# Finding a crystal with a chosen ionisation energy among films that contain tellurium

This section describes a search over 12 films that contain tellurium. The target is an ionisation energy of 4.476 eV, with a tolerance of 0.040 eV, and each ionisation energy is computed with PBEsol in GPAW, one candidate at a time. For each candidate, the band gap from earlier calculations is listed here.

| candidate | crystal structure | film | band gap (eV) |
|---|---|---|---|
| Cu2GeTe3(100) | Imm2 | 4.3 Å | 0.4 |
| Zn6TeSe3S2(100) | C2 | 6.0 Å | 1.7 |
| GaInTe5(100) | I-4 | 7.9 Å | 1.2 |
| TaBiTe4(100) | Pmn2_1 | 5.8 Å | 0.3 |
| Sn2TeS(11-20) | R-3m | 8.5 Å | 0.6 |
| GeTe(11-20) | R3m | 22.9 Å | 0.4 |
| Zn2CdTe3(100) | I-4m2 | 4.4 Å | 2.0 |
| Cs2Te(001) | Pnma | 11.4 Å | 1.7 |
| Bi2TeSe(11-20) | R-3m | 4.7 Å | 0.2 |
| CaMgTe2(11-20) | P3m1 | 9.5 Å | 2.5 |
| Cd3TeSeS(11-20) | P3m1 | 8.7 Å | 1.4 |
| LiAuTe4(010) | P2/c | 4.4 Å | 0.9 |

Earlier results for films that contain tellurium show that those with a larger band gap mostly also have a higher ionisation energy. We used this to guide the choice of candidates.

The first candidate is Sn2TeS(11-20), and its ionisation energy comes out as 4.526 eV. Since the value is too high, the next choice is Cu2GeTe3(100), with a smaller band gap of 0.4 eV. Its result is 4.577 eV. With Cu2GeTe3(100) the value went the wrong way, contrary to the rule of thumb. This shows that the band gap alone does not decide the result, and the search goes on. Since the value is too high, the next choice is TaBiTe4(100), with a smaller band gap of 0.3 eV. Its result is 4.786 eV. Against expectation, TaBiTe4(100) took us further from the target. The band gap is clearly not the only factor, so we keep searching. Since the value is too high, the next choice is Bi2TeSe(11-20), with a smaller band gap of 0.2 eV. Its result is 4.490 eV. That matches the target of 4.476 eV, and the search stops after four runs.